**Finding the biaxial strain in the (111) plane at which YN (rock salt) reaches a target band gap**

Target: a band gap of 1.00 eV (tolerance 0.01 eV) for YN (rock salt), to be reached by adjusting the biaxial strain in the (111) plane. Method HSE06, code unnamed. Calculations are limited to -1.5, -1, -0.5 and 0 %.

A first calculation at 0 % yields 1.08 eV. Too high at the extreme setting, so the next run moves inward. At -0.5 % the result is 1.06 eV. Still short of the target in the same direction, so the next run is at -1 %. It gives 1.03 eV. The last two results, joined by a straight line, reach the target at about -1.50 %. At -1.5 %, the nearest available setting, the result is 1.00 eV. This is within the tolerance, and the search ends after four runs.